Finding the strain along [110] under uniaxial stress that gives BaTiO3 (P4mm) a set maximum zone-centre phonon frequency without LO shift

The question is which strain along [110] under uniaxial stress brings the maximum zone-centre phonon frequency without LO shift of BaTiO3 (P4mm) to 534.29 cm⁻¹, within 2.00 cm⁻¹. Each run uses PBEsol in VASP. The search is limited to runs at -2.4, -1.2, 0, +1.2 and +2.4 %.

Starting at -2.4 % gives 548.13 cm⁻¹.

The first run used the extreme setting and gave a value that is too high, so only settings on one side remain. The next is -1.2 %, which gives 533.32 cm⁻¹.

This is within tolerance of the target, 534.29 cm⁻¹, and the search ends after two runs.

Interpolating between runs puts exactly 534.29 cm⁻¹ at about -1.28 %.